I sought, among 13 crystals that contain scandium, a crystal with a minimum direct gap of 3.6 eV within 0.1 eV. The minimum direct gap was computed with r2SCAN in the unnamed code, one candidate at a time.

I begin with the formation energy of the candidates, known from earlier calculations and given in the table below.

| candidate | structure | formation energy (eV/atom) |
|---|---|---|
| ScAl5N6 | P3m1 | -1.620 |
| Sc2AlIn2N5 | C2/m | -1.035 |
| SrSc2ZrO6 | R32 | -3.520 |
| La2ScInO6 | R-3 | -3.291 |
| ScBN2 | R3m | -0.786 |
| ScInSiGeO7 | P1 | -2.634 |
| LaScGa2O6 | I-42m | -2.812 |
| ScVO4 | I4_1/a | -3.121 |
| ScAlSi2O7 | C2 | -3.269 |
| ScNbO4 | I4_1/a | -3.337 |
| Sc4GaInN6 | Pm | -1.432 |
| LiScO2 | P4_12_12 | -3.076 |
| YSc2N3 | P-3m1 | -2.071 |

To choose among the candidates, I rely on a trend seen in earlier results for crystals that contain scandium: where the formation energy is higher, the minimum direct gap is mostly smaller.

The first candidate is ScAlSi2O7, with a minimum direct gap of 5.3 eV.

As the value is too high, I went on to YSc2N3, whose formation energy of -2.071 eV/atom is higher. The calculation gives 1.1 eV.

On a linear estimate, the target corresponds to a formation energy of about -2.784 eV/atom. Among the candidates not yet tried, LaScGa2O6 is closest with -2.812 eV/atom. Its result is 3.6 eV.

With this, I have found the crystal sought. The search took three runs.